The mean nearest-neighbour distance is to be calculated, candidate by candidate, for 11 crystals that contain aluminium until one matches 2.6664 Å within 0.0300 Å. All runs use r2SCAN in VASP. The mean atomic mass of each candidate is already known and listed below.

```
candidate,mean atomic mass (u)
Al5Cu4Ag (C2/m),49.7
YAl2InN4 (P2/m),39.2
V3Al2N (P4_132),36.8
AlW7 (Cmmm),164.2
LaYAl2O6 (R32),37.8
AlGaIn2Sb4 (R3m),101.7
AlInAu2Sb4 (P222),127.8
Hf4AlGaPt2 (Pmmm),150.1
AlSb2As2N (I-4m2),72.4
Al3Ga2Sb5 (R3m),82.9
AlAgSeS (I2_12_12_1),61.5
```

Among crystals that contain aluminium, previous calculations indicate that those with a higher mean atomic mass tend to have a larger mean nearest-neighbour distance. The search uses this trend.

First, Hf4AlGaPt2 is calculated, yielding 2.8804 Å. The value is too high. Next comes AlInAu2Sb4, with a lower mean atomic mass of 127.8 u, giving 2.8258 Å. Drawing a straight line through the last two results suggests a mean atomic mass near 62.7 u. The nearest remaining candidate is AlAgSeS (61.5 u), giving 2.3700 Å. From a straight line through the latest two points, the target corresponds to a mean atomic mass of about 104.6 u. We calculate AlGaIn2Sb4 (101.7 u), the closest match, and obtain 2.7105 Å. A linear estimate from the last two results places the target near a mean atomic mass of 96.5 u. The closest remaining candidate, Al3Ga2Sb5 at 82.9 u, yields 2.6658 Å. This is the crystal sought, and the search ends after five runs.